**Selecting from crystals of three elements on the basis of band gap**

This study searches 11 crystals of three elements for a band gap of 5.824 eV within 0.400 eV. Each candidate is evaluated in turn with HSEsol as implemented in VASP. Prior to these calculations, all structures were relaxed using PBEsol.

The candidates and their known values of the mean atomic mass are given in the following table.

| candidate | structure | mean atomic mass (u) |
|---|---|---|
| AlIn2N3 | Cmc2_1 | 49.8 |
| KMgF3 | cubic perovskite | 24.1 |
| HfTiO4 | I4_1/a | 48.4 |
| CsMgF3 | cubic perovskite | 42.8 |
| KNiF3 | cubic perovskite | 31.0 |
| ScAuSn | half-Heusler | 120.2 |
| V3MoSe8 | C2/m | 73.4 |
| AgBiO2 | R-3m | 87.2 |
| Zn4SeS3 | P-43m | 54.6 |
| ZrVN2 | P4/mmm | 42.5 |
| RbMgF3 | cubic perovskite | 33.4 |

Previous results for crystals of three elements reveal an inverse correlation: those with a higher mean atomic mass mostly exhibit a smaller band gap. This informs the order of evaluation. The first candidate, V3MoSe8, gives a band gap of 0.000 eV. With the value too low, a lower mean atomic mass is sought, and KNiF3 (31.0 u) is selected. It returns 6.036 eV. The result agrees with 5.824 eV within the tolerance, so this crystal is the one sought.